# Finding the biaxial strain in the (001) plane that gives K2Hf2O5 (Pnna) a wanted density

We want the density of K2Hf2O5 (Pnna) to come to 6.385 g/cm³, within 0.007 g/cm³, by changing the biaxial strain in the (001) plane. Calculations with PET-MAD-S 1.6 in UPET 0.3.1 show when it does. Keep in mind that runs can be done at -2.25, -1.5, -0.75 and 0 % and nowhere in between.

At -1.5 %, the first result is 6.432 g/cm³.

So far the result is too high. We know that stretching a crystal usually lowers its density, so we move to -0.75 % and get 6.383 g/cm³.

The result is within the tolerance, so no more runs are needed. The search took two runs.

For exactly 6.385 g/cm³, interpolation between the runs gives about -0.781 %.